# Finding the biaxial strain in the (0001) plane that gives SiGe (wurtzite) a set mean nearest-neighbour distance

The task: find the biaxial strain in the (0001) plane that gives SiGe (wurtzite) a mean nearest-neighbour distance of 2.36 Å, within 0.01 Å. We calculate with Tersoff in LAMMPS 22 Jul 2025. We restrict the search to the settings we can compute, which are -2.4, -1.6, -0.8 and 0 %.

We begin with 0 %. This gives 2.40 Å.

Here stretching a crystal usually moves its atoms apart. Our result is too high, so -1.6 % is the sensible next step. It yields 2.38 Å.

We are closer but not there. So we continue to -2.4 % and get 2.36 Å.

That is close enough to 2.36 Å, and we stop here after three runs.